To find which of 15 crystals that contain oxygen has a density of 4.4 g/cm³ within 0.2 g/cm³, candidates are calculated singly with MACE-MPA-0 in MACE 0.3.16.

Below, each candidate is listed with its known mean atomic mass.

| candidate | structure | mean atomic mass (u) |
|---|---|---|
| MgZr4O8 | R-3m | 40 |
| Cs2Na2Sb2O5 | Cm | 58 |
| CsPH2O4 | P2_1 | 29 |
| Cs2NaCuO2 | C2/m | 64 |
| LaGaO3 | Imma | 51 |
| Mg3Zn2SnO6 | Cm | 35 |
| MgZn4CdO6 | P2/m | 41 |
| GaInAg2O4 | P-6m2 | 58 |
| ZrSiO4 | Ima2 | 31 |
| PdRh2O4 | spinel | 54 |
| Ca2In2O5 | Ima2 | 43 |
| TiIn3O6 | R3 | 49 |
| SrEu3O4 | Pm-3m | 76 |
| Zn2HgO3 | R-3m | 63 |
| Zr2HfSiO8 | Cmmm | 43 |

For crystals that contain oxygen, earlier results link the mean atomic mass to the density: where the mean atomic mass is higher, the density is mostly higher. The choice of candidates follows this. For SrEu3O4, the first candidate, the density comes out as 7.5 g/cm³. Too high, so the search moves to a lower mean atomic mass. LaGaO3, with 51 u, gives 7.0 g/cm³. The result exceeds the target. ZrSiO4, whose mean atomic mass is lower at 31 u, follows and gives 1.9 g/cm³. The last two results, joined by a straight line, point to a mean atomic mass of about 41 u. MgZn4CdO6, at 41 u, is the closest left and gives 6.4 g/cm³. A straight line through the last two points suggests a mean atomic mass of about 37 u, so Mg3Zn2SnO6, with 35 u, is next. It gives 4.3 g/cm³. The target is met by Mg3Zn2SnO6, at 4.3 g/cm³, after five runs.